### Selecting among crystals that contain hafnium by c-axis phonon-limited resistivity at 300 K

To find which of 10 crystals that contain hafnium has a c-axis phonon-limited resistivity at 300 K of 23.17 μΩ cm within 2.00 μΩ cm, candidates are calculated singly with PBEsol in the unnamed plane-wave code. Earlier calculations give the Drude plasma energy for every candidate, as listed below.

```
candidate  structure  Drude plasma energy (eV)
HfNbCN        P4/mmm                       7.4
HfTiSi2       P4/mmm                       2.3
HfVB2         P4/mmm                       5.9
ScHfN2          R-3m                       6.8
HfTi2C2N       P-3m1                       5.1
HfMoCO          P3m1                       2.5
HfWC2          P-3m1                       4.0
ZrHf2C3        P-3m1                       3.4
Hf3C2N        I4/mmm                       5.7
Hf2TaC2N       P-3m1                       5.9
```

Earlier data on crystals that contain hafnium show that the c-axis phonon-limited resistivity at 300 K is mostly lower where the Drude plasma energy is higher. This holds for crystals that contain hafnium and directs the search. For HfNbCN, the first candidate, the c-axis phonon-limited resistivity at 300 K comes out as 17.67 μΩ cm. Too low, so the search moves to a lower Drude plasma energy. ScHfN2, with 6.8 eV, gives 9.85 μΩ cm. The result for ScHfN2 moved away from the target, against the rule of thumb. So the Drude plasma energy is not all that counts, and the search goes on. With the value too low, the next candidate is Hf2TaC2N, with a lower Drude plasma energy (5.9 eV). It yields 23.23 μΩ cm. The target is met by Hf2TaC2N, at 23.23 μΩ cm, after three runs.